# Young's modulus among crystals that contain strontium

We look among 13 crystals that contain strontium for one with a Young's modulus of 139 GPa, within 6 GPa. Each candidate is calculated separately with PET-OMat-S in UPET.

The table below lists the mean nearest-neighbour distance for each candidate, taken from earlier calculations.

| candidate | mean nearest-neighbour distance (Å) |
|---|---|
| BaSrSi4 (P-3m1) | 2.7093 |
| Sr2CaAsBr3 (P4/mmm) | 3.0701 |
| SrCuH3 (cubic perovskite) | 2.0371 |
| Sr2HfMnO6 (I4/m) | 2.0908 |
| SrCaZn4P4 (C2/m) | 2.5603 |
| Sr2Mg3CdBi2Sb2 (Cm) | 3.0259 |
| SrNi5 (P6/mmm) | 2.5177 |
| Sr2MnCoO6 (P4/mmm) | 2.0889 |
| SrMnBiAs (I4/mmm) | 2.9287 |
| SrTiMnSe4 (Imma) | 2.6090 |
| SrZrN2 (R-3m) | 2.3773 |
| BaSr3Pb4 (Cm) | 3.3567 |
| SrTiNi2Bi2 (R3m) | 2.6195 |

Among crystals that contain strontium, a larger mean nearest-neighbour distance has so far mostly gone with a lower Young's modulus. This guides the choice of the next candidate. The first candidate is SrTiMnSe4, and its Young's modulus comes out as 49 GPa. As the value falls short of the target, the next candidate is chosen with a smaller mean nearest-neighbour distance. This is Sr2MnCoO6 (2.0889 Å), which yields 176 GPa. The linear estimate through the last two points is a mean nearest-neighbour distance of about 2.2404 Å. We calculate SrZrN2, whose mean nearest-neighbour distance of 2.3773 Å is closest, and get 250 GPa. Here the trend breaks down: SrZrN2 ends up further from the target. We keep in mind that the mean nearest-neighbour distance is only a rough guide and continue. As the value is too high, SrCaZn4P4 is calculated next, its mean nearest-neighbour distance being larger at 2.5603 Å. The result is 102 GPa. Fitting a straight line to the last two results points to a mean nearest-neighbour distance of about 2.5145 Å. The nearest candidate left is SrNi5 with 2.5177 Å, and we find 143 GPa. So this is the crystal we were looking for.